This section looks for the share of P replaced by Bi at which the gap between filled and empty levels of GaP (zinc blende) is 2.394 eV, within 0.060 eV. All runs use HSE06 in VASP. Calculations can be carried out only at the following settings: 0, 3.7, 6.25 and 12.5 %.

A first run at 3.7 % yields 2.150 eV. A second run at 0 % is needed, as the value is too low and one point does not show the direction. It gives 2.355 eV. That result lies within the tolerance, so the search stops here after two runs.